Among 13 crystals of space group Cm that contain selenium, one with a shear modulus of 15.1 GPa, within 0.3 GPa, is sought. Candidates are calculated one at a time with SevenNet-l3i5 in SevenNet.

The table lists the formation energy of each candidate from earlier calculations.

| candidate | formation energy (eV/atom) |
|---|---|
| AlGa2InSe6 | -0.5642 |
| Pt3Te4Se2 | -0.4057 |
| Cd2Cu2SeS3 | -0.3227 |
| Mg2Cd3Te4Se | -0.6767 |
| Mg2Sn2SeS3 | -0.8302 |
| Hg4TeSeS2 | -0.1371 |
| Mg3Cd2Te3Se2 | -0.8097 |
| Zn3Cd2Te3Se2 | -0.5401 |
| La4SeS3O4 | -2.6509 |
| Cd6Te3Se2S | -0.5319 |
| ZnCdHg4Te3Se3 | -0.2939 |
| Mg2Cd2SeS3 | -0.9881 |
| MnCdTeSe | -0.4003 |

Earlier results for crystals of space group Cm that contain selenium show that those with a higher formation energy mostly have lower values of shear modulus. This guides the choice.

Calculated first, Mg2Sn2SeS3 gives 18.8 GPa. The value is too high, so Pt3Te4Se2 is tried next for its higher formation energy of -0.4057 eV/atom. It gives 11.2 GPa. A linear estimate from the last two results points to a formation energy of about -0.6235 eV/atom. The nearest remaining candidate is Mg2Cd3Te4Se, at -0.6767 eV/atom, which gives 12.4 GPa. The value is too low, so Mg3Cd2Te3Se2 is tried next for its lower formation energy of -0.8097 eV/atom. It gives 13.1 GPa. The results so far and the rule that guided the search place the wanted formation energy between -0.8302 eV/atom and -0.8097 eV/atom, but no untried candidate falls in that range. The closest result, after four runs, was that of Mg3Cd2Te3Se2, at 13.1 GPa.